We want the biaxial strain in the (001) plane at which the band gap of BaZr2PbO6 (Amm2) comes to 3.374 eV, give or take 0.010 eV, and we are finding it with PBEsol in VASP. Only -2.4, -1.2, 0, +1.2 and +2.4 % are open to us as settings for the runs.

Starting from +1.2 %, we get 3.199 eV. Too low so far. To see which way the value moves, we ran a second point at −1.2 % and got 3.372 eV. This is close enough to the target of 3.374 eV, and we stop after two runs.